Using SevenNet-0 in SevenNet, we search for the biaxial strain in the (010) plane at which the density of Sr4IrRuO8 (C2/m) equals 6.437 g/cm³ within 0.008 g/cm³. The available runs cover -3, -2, -1 and 0 %, and no other settings.

Starting at -2 %, we obtain 6.546 g/cm³. The current value is too high. We know that stretching a crystal usually lowers its density. That points to 0 % as the next setting, and it gives 6.440 g/cm³. The result is within the tolerance, and the search is finished after two runs.